Which of 16 crystals of space group C2/m has a mean nearest-neighbour distance of 2.442 Å, within 0.040 Å? To find out, the mean nearest-neighbour distance is calculated with PET-OMat-S in UPET 0.3.1, one candidate at a time.

The mean atomic mass of all candidates is already available and is shown below.

```
candidate  mean atomic mass (u)
FeCo2Ni3                  58.30
Ti5VN6                    31.19
W3Mo5N8                   71.46
Nb6C5N                    52.62
TiMo2SnS8                 51.25
ZrTiSi4                   41.91
TiNbAl6                   37.83
Ca4SbPI2                  70.86
In2AgAu3                 154.74
Sc2InN3                   41.13
Al5Cu4Au                  58.61
Sc4AlGaN6                 30.05
Hf2TiNbO8                 52.15
AlIn4N5                   55.63
In2Ag3Sn2                112.95
Ge5TeSe4                  80.66
```

Earlier results for crystals of space group C2/m offer a useful guide: among them, a higher mean atomic mass mostly goes with a larger mean nearest-neighbour distance. That pattern shapes the choice of which candidate to try. For Sc2InN3, the first crystal tried, the result is 2.246 Å. The result falls short, which calls for a crystal with a higher mean atomic mass. The choice falls on Al5Cu4Au, at 58.61 u, and the calculation gives 2.491 Å. Following a straight line through the last two points leads to a mean atomic mass of about 55.11 u. The best match left is AlIn4N5, with 55.63 u, and the calculation returns 2.226 Å. Being too low, the result points towards a higher mean atomic mass, so FeCo2Ni3 is tried next. Its mean atomic mass is 58.30 u, and it yields 2.458 Å. This result is close enough to the target of 2.442 Å, which makes this crystal the one sought.